The aim was to find, among 14 crystals that contain arsenic, a crystal whose band gap is 1.36 eV to within 0.05 eV. Each candidate was calculated separately using PBE+D3 in PySCF 2.15.1. Before these calculations, the structures were relaxed with a different method, PBE.

Below, the candidates are listed with their mean atomic mass, known in advance.

| candidate | structure | mean atomic mass (u) |
|---|---|---|
| Al4SbAs3 | P-43m | 56.8 |
| Ga2AsP | P3m1 | 61.3 |
| Al4As3P | Pmm2 | 45.5 |
| Ga3AlAs4 | P3m1 | 67.0 |
| Al2AsP | P3m1 | 40.0 |
| In2AsP | P3m1 | 83.9 |
| GaAlAs2 | Pmn2_1 | 61.6 |
| BaLiAs | P-6m2 | 73.1 |
| Al2Ga2SbAs3 | Cmm2 | 67.5 |
| Al4SbAs3 | Pmm2 | 56.8 |
| Al12SbAs9P2 | Pm | 49.2 |
| Al12Sb2As9P | Pm | 53.0 |
| Al2AsP | P-4m2 | 40.0 |
| AlInAsP | Pmm2 | 61.9 |

For crystals that contain arsenic, previous results indicate that the mean atomic mass and the band gap tend to move in opposite directions: where the mean atomic mass is higher, the band gap is mostly smaller. This informs the order of candidates.

The calculation for Al12SbAs9P2, the first candidate, gives 1.42 eV. Since the result is above the target, I chose a crystal with a higher mean atomic mass, namely Al12Sb2As9P (53.0 u), which gave 1.33 eV. This crystal is therefore the one that was sought.